This page records a search among 12 crystals that contain tellurium for a density of 6.511 g/cm³ (tolerance 0.090 g/cm³). Calculations were done one by one with PET-OMAD-S in UPET 0.3.1.

For each candidate the mean atomic mass is already known and given here.

```
candidate     structure  mean atomic mass (u)
Cd2HgTe3           C222                   135
WTeO6              P4mm                    51
HgSnTeSe         P4/mmm                   131
ZnCd3Te2Se2          Pm                   102
CdHg2Te3           P3m1                   149
Ge4TeSeS2            Cm                    70
Zn4TeSe2S          C2/m                    72
Cd5TeSe2S2         Imm2                    91
SnPbTe2          P4/mmm                   145
TiSn3TeSe3S4         Cm                    75
In3Te2S           P-3m1                   105
GaInTe2          P4/mmm                   110
```

I chose the next candidate using a trend from earlier results for crystals that contain tellurium: where the mean atomic mass is higher, the density is mostly higher as well.

First candidate: Zn4TeSe2S, with 6.339 g/cm³.

That is too low, so next is a crystal with a higher mean atomic mass: TiSn3TeSe3S4, with 75 u. It gives 5.085 g/cm³.

For TiSn3TeSe3S4 the value went the wrong way despite its mean atomic mass. The rule of thumb does not hold every time, and I carried on. To bring the value up I chose HgSnTeSe, with a higher mean atomic mass (131 u). It gives 8.174 g/cm³.

From a linear estimate over the last two runs, the mean atomic mass should be about 101 u. The closest remaining candidate is ZnCd3Te2Se2 at 102 u, which gives 5.730 g/cm³.

A straight line through the last two results puts the target at a mean atomic mass of about 111 u. The nearest candidate left is GaInTe2 (110 u), and it gives 6.796 g/cm³.

By a straight line through the two latest results, the target lies near a mean atomic mass of 108 u. So next is In3Te2S, at 105 u: 6.577 g/cm³.

This crystal is the match, and the search is finished after six runs.